**A target volume per atom among crystals that contain lanthanum**

Calculations with PBE+U in VASP search 14 crystals that contain lanthanum for a volume per atom of 10.4 Å³, within 0.1 Å³. One candidate is calculated at a time.

The mean atomic mass is already available for each candidate. It is shown in the table.

```
candidate            mean atomic mass (u)
LaCoSi2O7 (Cmme)                     33.3
LaV5O12 (R-3m)                       32.5
La5CoOs3O16 (P-1)                    63.2
SrLaFe4O7 (C2)                       43.2
BaLa3Cr4O12 (Pm)                     47.7
La3FePbO8 (Cmcm)                     62.1
La2LuCr3O9 (P6_3cm)                  50.2
LaMnO3 (Pnma)                        48.4
LaMg3Mn4O12 (Im-3)                   31.2
La4Fe3O10 (I4/mmm)                   52.0
LaGd2Ru8C6 (Fmmm)                    78.5
KLaMnO4 (P4/nmm)                     42.4
RbLaCrO4 (Pbcm)                      48.6
La4V6O19 (C2)                        40.2
```

Earlier results for crystals that contain lanthanum show that those with a higher mean atomic mass mostly have a larger volume per atom. This trend guided the choice of candidates. The search begins with LaCoSi2O7, which gives 11.6 Å³. The result is too high. The next crystal, LaMg3Mn4O12, has a lower mean atomic mass of 31.2 u. It yields 10.4 Å³. This crystal is the one sought. The search needed two runs in total.